### Searching films that contain oxygen for a crystal of given ionisation energy

Among 9 films that contain oxygen, find one with an ionisation energy of 6.6 eV (tolerance 0.1 eV). Calculations: PBE+D4 in CP2K, one candidate per run.

Each candidate's band gap, from earlier calculations:

```
candidate         crystal structure                   film  band gap (eV)
Bi2SeO2(101)                 I4/mmm                  3.7 Å          1.665
CaSO4(110)                    F-43m                  9.0 Å          3.918
Bi2TeO2(101)                 I4/mmm                 11.5 Å          0.535
SiO2(001)                    rutile                  5.4 Å          4.484
Li2In2S3O(11-20)                  –  8 Å, O at the surface          2.281
ZnO(10-10)                        –  8 Å, O at the surface          1.001
KBrO3(11-20)                    R3m                 14.8 Å          3.593
Al2O3(0001)                    R-3c                  8.7 Å          5.040
MgO(11-20)                 P6_3/mmc                  5.2 Å          2.859
```

Earlier results for films that contain oxygen show that a larger band gap mostly goes with a higher ionisation energy, which guides the choice here.

The first candidate is Bi2TeO2(101), with an ionisation energy of 4.0 eV.

Too low. A larger band gap should help, so the next candidate is KBrO3(11-20), with a band gap of 3.593 eV. It gives 6.4 eV.

A straight line through the last two results puts the target at a band gap of about 3.848 eV. Closest among those left is CaSO4(110) (3.918 eV), which gives 6.6 eV.

It matches 6.6 eV, which ends the search after three runs.